Which biaxial strain in the (001) plane gives GeO2 (rutile) a band gap of 2.620 eV, within 0.020 eV? We answer this with LAK calculations in VASP 6.6.1. The answer has to come from a fixed set of settings, because runs are possible only at -3, -2, -1 and 0 %.

We start with 0 % and obtain 2.367 eV. Our first choice is the setting at one end of the range, and the result is too low. Only one side is left to search. We continue with −2 %, which gives 2.614 eV. This is within the tolerance, so the search stops here.